Among 11 crystals that contain tungsten, one with a Young's modulus of 73 GPa, within 1 GPa, is sought. Calculations use rVV10 in the unnamed code, one candidate per run.

Candidate mean nearest-neighbour distances from earlier calculations are tabulated below.

```
candidate  structure  mean nearest-neighbour distance (Å)
TaWS4          P-6m2                               2.4689
NbWMo2S8       P-6m2                               2.4534
W3MoO8         P-6m2                               2.0633
WMo3Te8         Pmm2                               2.7655
TaWSe4         P-3m1                               2.6032
NbWS4          P-6m2                               2.4707
W2Te3S            Cm                               2.6035
W3Te5Se           Cm                               2.6841
WTeSe          P-3m1                               2.6459
Ti3WTe8        P-6m2                               2.8060
WMoTe4            Cm                               2.7658
```

For crystals that contain tungsten, earlier results show that those with a larger mean nearest-neighbour distance mostly have a lower Young's modulus. The next candidate is chosen on this basis.

Candidate 1: NbWMo2S8. Result: 82 GPa. The last value is too high. Moving to a larger mean nearest-neighbour distance, the next candidate is NbWS4, with 2.4707 Å. It gives 78 GPa. Since the value exceeds the target, TaWSe4 is chosen next for its larger mean nearest-neighbour distance of 2.6032 Å. Result: 69 GPa. The mean nearest-neighbour distance window set by the results and the search rule, 2.4707 Å to 2.6032 Å, contains no untried candidate, so the search ends without a match. The closest result was for TaWSe4, which gave 69 GPa.